At which pressure does the density of Li2S (antifluorite) come to 1.86 g/cm³, within 0.01 g/cm³? This was determined from MS2 calculations performed in GPAW. Runs are available at 0, 1.5, 3 and 6 GPa and at no other settings.

The first calculation, at 0 GPa, gave 1.67 g/cm³. The current result was too low, and given that pressure raises the density, the appropriate next setting was 3 GPa. This run returned 1.77 g/cm³. A straight line through the last two points reaches the target at about 5.7 GPa. The nearest available setting is 6 GPa, which gave 1.86 g/cm³. The target is satisfied at 6 GPa, where the value is 1.86 g/cm³. This required three runs.